Protocol: the thickness of a film with (100) faces needed for a target minimum direct gap of ThSeO (P4/nmm)

At which thickness of a film with (100) faces does the minimum direct gap of ThSeO (P4/nmm) come to 1.33 eV, within 0.07 eV? I settle this with LDA calculations in VASP 6.6.1. The geometries had been relaxed with r2SCAN before I ran these calculations. The set of settings I can compute is fixed to 4, 6, 8 and 10 Å, and no other setting can be checked.

At 6 Å, the first calculation yields 1.86 eV. Too high so far. Since a single point does not tell me the direction, I run at 8 Å as well and obtain 1.70 eV. Moving in the same direction, I run next at 10 Å and obtain 1.37 eV. That meets the target of 1.33 eV within the tolerance, and the search ends after three runs.